**The density of crystals that contain sulfur: a targeted search**

The question is which of 13 crystals that contain sulfur has a density of 4.53 g/cm³, within 0.09 g/cm³. We calculate the density for one candidate at a time, with rSCAN in GPAW.

The following table gives the known mean atomic mass of the candidates.

```
candidate          mean atomic mass (u)
Be4Te3S (P-43m)                    56.4
Li3SbS4 (I-43m)                    33.9
Na3SbS4 (I-43m)                    39.9
Li2GeS3 (Cmc2_1)                   30.4
CdS (zinc blende)                  72.2
TaCu3S4 (P-43m)                    62.5
AgGaS2 (I-42d)                     60.4
Ga4TeSeS2 (Pm)                     68.7
Mg4Se3S (Pm-3m)                    45.8
SrCu2S2 (I4/mmm)                   55.8
Ga2CS (P3m1)                       45.9
ZnS (zinc blende)                  48.7
Zn4Se3S (P-43m)                    66.3
```

Previous results for crystals that contain sulfur suggest a rule we can use here: a higher mean atomic mass mostly comes with a higher density. We pick candidates accordingly.

The first candidate is Zn4Se3S. Its density comes out as 5.07 g/cm³.

The value exceeds the target. A candidate with a lower mean atomic mass is AgGaS2 (60.4 u), and its result is 4.64 g/cm³.

Joining the two latest results by a straight line, we expect the target near a mean atomic mass of 58.9 u. We take Be4Te3S, whose mean atomic mass of 56.4 u is nearest, and obtain 4.59 g/cm³.

That meets the target of 4.53 g/cm³, so the search stops with this crystal.